Finding the biaxial strain in the (001) plane that gives Sr2HfSnO6 (I4/m) the minimum direct gap we want

Here we're looking for the biaxial strain in the (001) plane that gives Sr2HfSnO6 (I4/m) a minimum direct gap of 4.31 eV, within 0.01 eV. The calculations are done with PBEsol in Quantum ESPRESSO 7.5. The runs are limited to -1.5, -1, -0.5 and 0 %, with nothing in between.

First try: 0 %, which gives 4.16 eV. Here the first run already used the outermost setting and landed too low. With only one side left to try, we take -0.5 %, and the result is 4.23 eV. The linear estimate from the last two runs puts the target at about -1.07 %. At -1 %, the nearest option, we get 4.31 eV. This result meets the target within the tolerance, and with three runs made, we're finished.